**Choosing the biaxial strain in the (0001) plane that gives BaMnO3 (P6_3/mmc) a wanted mean nearest-neighbour distance**

For BaMnO3 (P6_3/mmc), where does the mean nearest-neighbour distance hit 2.094 Å, to within 0.001 Å, as we vary the biaxial strain in the (0001) plane? We find out with PBEsol in GPAW 26.7.0. Keep in mind, though, that runs are possible at -1.5, -0.75, 0, +0.75 and +1.5 % and nowhere in between.

Beginning at -1.5 %, the result is 2.083 Å.

What we have so far is too low. Physics helps here: stretching a crystal usually moves its atoms apart. Following that, the next setting is 0 %, and it gives 2.093 Å. So we have hit the target of 2.094 Å within the tolerance, and it took two runs in total.